Suppose we need a crystal with a Young's modulus of 106.03 GPa, within 2.00 GPa, from a set of 11 crystals of space group Pmm2 that contain phosphorus. Calculations with PET-MAD-S 1.6+D3(BJ) in UPET are done for one candidate after another.

Earlier calculations give the formation energy for every candidate, as listed in the following table.

| candidate | formation energy (eV/atom) |
|---|---|
| Al4As3P | -0.62 |
| Ga3In3Sb2As2P2 | -0.29 |
| AlIn3SbAsP2 | -0.35 |
| Al6Sb2As3P | -0.46 |
| AlGaIn2P4 | -0.47 |
| Al3InSbAsP2 | -0.45 |
| In4SbAsP2 | -0.29 |
| Al2In2SbAsP2 | -0.39 |
| In6Sb2As3P | -0.29 |
| Al4SbAsP2 | -0.51 |
| B4P3N | -0.42 |

For crystals of space group Pmm2 that contain phosphorus, a higher formation energy mostly goes with a lower Young's modulus, as earlier results show. We use this to choose among the candidates. The search opens with In6Sb2As3P, whose Young's modulus is 63.60 GPa. The result is too low. Following the rule of thumb, we pick Al2In2SbAsP2, which has a lower formation energy of -0.39 eV/atom, and obtain 81.37 GPa. The last two results, taken along a straight line, point to a formation energy of about -0.53 eV/atom. Among those left, Al4SbAsP2 with -0.51 eV/atom is nearest, and it gives 98.61 GPa. The value lies below the target, so the next candidate should have a lower formation energy. We choose Al4As3P (-0.62 eV/atom) and obtain 105.70 GPa. This is the crystal that was sought, so the search ends here.